## Screening of crystals that contain oxygen for a prescribed minimum direct gap

Which of 11 crystals that contain oxygen has a minimum direct gap of 5.864 eV, within 0.200 eV? Candidates are calculated one after another with WC in ABINIT 10.8.3. Relaxation of the crystal structures had been carried out with r2SCAN in advance. For each candidate, the known mean atomic mass is given in the following table.

```
candidate         structure  mean atomic mass (u)
GeO2                 P6_222                  34.9
Sr2TiSnO6            P4/mmm                  43.8
CaTiO3     cubic perovskite                  27.2
RbAgO                I4/mmm                  69.8
CO2                  P6_222                  14.7
V2MoO8                 Cmm2                  29.6
SiO2                 P6_222                  20.0
SnO2                 P6_222                  50.2
GaInO3                  R3m                  46.5
LuGaO3                 C2/m                  58.5
V2ZnO6                 C2/m                  29.3
```

Among crystals that contain oxygen, a higher mean atomic mass has mostly been found together with a smaller minimum direct gap in earlier calculations, and the search is guided accordingly. The search starts with CaTiO3, for which 2.356 eV is obtained. This is too low, so a crystal with a lower mean atomic mass is taken next: CO2, with 14.7 u. It gives 6.386 eV. A straight line through the last two points meets the target at a mean atomic mass of about 16.3 u. The nearest remaining crystal is SiO2 (20.0 u), which gives 5.956 eV. This crystal is therefore the one that was sought, and the search ends.